### Which thickness of a film with (11-20) faces gives ScInN2 (P3m1) the wanted mean nearest-neighbour distance?

For ScInN2 (P3m1), the task is to find the thickness of a film with (11-20) faces at which the mean nearest-neighbour distance comes to 2.02 Å, give or take 0.01 Å. The runs were done with r2SCAN in the unnamed plane-wave code. One thing to be aware of is that the setting cannot be varied freely. Runs are possible at 3.6, 5.3, 7.1 and 8.9 Å and at no other values.

A first run at 8.9 Å gives 2.07 Å. Starting at an extreme setting has a useful consequence here: the value was too high, so every remaining candidate lies on the same side. The next run used 5.3 Å and returned 2.05 Å. Still not there, although the change went the right way. The next setting is 3.6 Å, further on, and it gives 2.02 Å. That is within the tolerance, so the search stops here.